## Locating the pressure at which ReMoS6 (P4/m) attains a target mean nearest-neighbour distance

For ReMoS6 (P4/m), the pressure required for a mean nearest-neighbour distance of 2.173 Å within 0.002 Å is located by successive PBE runs in CP2K 2026.2. Calculations are available only at the following settings: 0, 2, 4, 6 and 8 GPa.

An initial run at 0 GPa gives 2.218 Å. The result so far is too high. Given that pressure usually brings the atoms closer together, 2 GPa is chosen next and yields 2.204 Å. A straight line through the last two runs reaches the target at about 6.4 GPa. The nearest available setting, 6 GPa, gives 2.178 Å. The step went the right way but fell short. A run further on, at 8 GPa, yields 2.167 Å. The search terminates with no qualifying setting. Between the neighbouring settings 6 GPa and 8 GPa the result crosses the target of 2.173 Å, but both values miss it by more than the tolerance. 6 GPa comes closest with 2.178 Å, and linear interpolation locates the target at roughly 6.9 GPa.

The complete run sequence, in order of execution, is given below.

```
pressure (GPa),mean nearest-neighbour distance (Å)
0,2.218
2,2.204
6,2.178
8,2.167
```